To find a crystal among 13 crystals that contain germanium whose band gap equals 4.466 eV within 0.200 eV, we calculated the band gap candidate by candidate using PBE in ABINIT. For each candidate, the mean nearest-neighbour distance obtained in earlier calculations is given in the table below.

```
candidate      structure  mean nearest-neighbour distance (Å)
GeSb2Te2Se2        I-4m2                                2.902
HfGe2SnO8           C222                                1.940
TaGe         zinc blende                                2.534
SiGeO4            C222_1                                1.654
Si3GeO8             Immm                                1.786
Si2GeO6               C2                                1.643
ZnGeO3               R-3                                1.918
Si7Ge              P-43m                                2.377
TiGeO4             P-4m2                                1.857
SiGe2             I4/mmm                                2.724
Zr2GeO6             C222                                1.848
Ge2SnO6             C222                                1.767
Sc2GeTe2Se2        I-4m2                                2.784
```

The choice of candidates was guided by earlier results for crystals that contain germanium, in which a larger mean nearest-neighbour distance mostly goes together with a smaller band gap.

The search started with SiGeO4, whose band gap comes out as 4.254 eV. This is below the target, so we turned to a crystal with a smaller mean nearest-neighbour distance, namely Si2GeO6 (1.643 Å), which gives 4.600 eV. The crystal thus meets the target of 4.466 eV within the tolerance and is the one the search was aimed at.